### Looking through crystals of space group Cmc2_1 for a given formation energy

Among 13 crystals of space group Cmc2_1, one is sought whose formation energy is -0.3797 eV/atom within 0.0800 eV/atom. Calculations with MACE-MPA-0+D3(BJ) in MACE are run on one candidate after another.

From earlier calculations, we already know the volume per atom of every candidate. The table lists them.

| candidate | volume per atom (Å³) |
|---|---|
| H2O | 9.6 |
| Li2SnO3 | 11.9 |
| Si2N2O | 11.9 |
| LaTaO4 | 13.8 |
| Al2BN3 | 8.6 |
| TaBiO4 | 13.9 |
| MgZnCdO3 | 13.3 |
| Zn2CdSe3 | 24.7 |
| Zn2CdTe3 | 30.7 |
| Zn2CdS3 | 21.2 |
| AlHO2 | 8.0 |
| Cd3Se2S | 27.7 |
| Zn2CdO3 | 13.4 |

For crystals of space group Cmc2_1, the volume per atom and the formation energy have mostly risen together in earlier results. So we pick candidates with that in mind.

1. The search opens with H2O, whose formation energy is -1.2580 eV/atom.
2. Since the result is too low, we turn to TaBiO4, which has a larger volume per atom (13.9 Å³). It gives -2.4527 eV/atom.
3. With TaBiO4 the result moved further from the target, so the volume per atom is only a rough guide. We continue. Since the result is too low, we turn to Zn2CdTe3, which has a larger volume per atom (30.7 Å³). It gives -0.3733 eV/atom.

This crystal meets the target, and we stop.